Which of 10 crystals of space group R3m has a maximum zone-centre phonon frequency without LO shift of 390.1 cm⁻¹ within 20.0 cm⁻¹? The maximum zone-centre phonon frequency without LO shift is calculated with PBEsol in the unnamed code, one candidate at a time.

The bulk modulus of each candidate, known from earlier calculations, is listed below.

```
candidate	bulk modulus (GPa)
AlB3As2P2	121
Ga4In3Sb7	47
Si3Ge4Pb	64
Sr2ClF3	44
AlInSbN	71
Cd3Hg2Te5	42
Al4CdAs4Se	68
TaSiC2	209
MgZn4O5	139
TaWC	293
```

The choice uses the trend found earlier for crystals of space group R3m: a higher bulk modulus mostly comes with a higher maximum zone-centre phonon frequency without LO shift.

Sr2ClF3 comes first and gives 330.6 cm⁻¹. Since the result is too low, we turn to a higher bulk modulus and take Al4CdAs4Se (68 GPa). It gives 381.6 cm⁻¹. This crystal matches the target of 390.1 cm⁻¹ within tolerance and is the one sought, found after two runs.